The question is which share of Ge replaced by Si gives Ni2PdPtGe4 (Pm) a maximum zone-centre vibration frequency of 374.1 cm⁻¹, allowing 7.0 cm⁻¹. It is settled by MACE-MPA-0 calculations in MACE. Runs exist for 0, 25, 50 and 75 % only.

At 25 %, the starting point, the result is 310.8 cm⁻¹. This is too low. A single run does not show which way to go, so a second run is made at 50 %. It gives 354.9 cm⁻¹.

A further step in the same direction, to 75 %, returns 373.2 cm⁻¹. Here the result is close enough to 374.1 cm⁻¹ to fall within the tolerance, which ends the search.